This section records a search for the biaxial strain in the (001) plane that brings the density of CeTe (rock salt) to 7.13 g/cm³, with a tolerance of 0.02 g/cm³. All runs use PBEsol in VASP 6.6.1. Calculations are available only at the following settings: -1.5, -0.75, 0, +0.75 and +1.5 %.

Starting at 0 %, the result is 7.34 g/cm³. As the result to date is too high, and because stretching a crystal usually lowers its density, the search moves to +0.75 %. This gives 7.24 g/cm³. A linear estimate from the last two runs puts the target at about +1.58 %. The closest setting available is +1.5 %, and it gives 7.13 g/cm³. The result agrees with the target of 7.13 g/cm³ within the tolerance, so the search stops here.